A step-by-step search among crystals that contain arsenic for a target effective hole mass

We have 13 crystals that contain arsenic. We want one with an effective hole mass of 0.213 mₑ, give or take 0.006 mₑ. Each candidate is calculated separately with LAK in VASP 6.6.1. The crystal structures were relaxed before these calculations. This was done with another method, PBE. Before we start, let us look at what is known. Earlier calculations provide the minimum direct gap of each candidate. The table lists them.

```
candidate   structure  minimum direct gap (eV)
Al2InSbAs2         Cm                    1.430
Al5AsP4           R3m                    3.078
Al3As2P          Imm2                    2.333
CaIn2AsP       P6_3mc                    1.018
Al5Sb3As2       I-4m2                    1.638
Al3Ga2AsP4        R3m                    2.170
In3AsP2         I-4m2                    1.036
Ga7As2P5          R3m                    1.882
Al4Sb3As        P-43m                    1.510
Ga4InAs5          R3m                    0.551
Al2In2AsP3        R3m                    2.248
Al6GaAs6P        Imm2                    2.107
AlGa4As5          R3m                    1.255
```

We can use earlier results for crystals that contain arsenic. In these, a larger minimum direct gap usually comes with a larger effective hole mass. So the minimum direct gap helps us choose. Our first choice is Al3Ga2AsP4. For it we obtain 0.301 mₑ. This result is too high. So we pick a crystal with a smaller minimum direct gap. We choose Al2InSbAs2, whose minimum direct gap is 1.430 eV. It gives 0.198 mₑ. A straight line through the last two results puts the target at a minimum direct gap of about 1.538 eV. Of the remaining candidates, Al4Sb3As comes nearest (1.510 eV), and it gives 0.212 mₑ. This is the crystal we were looking for. The search stops here.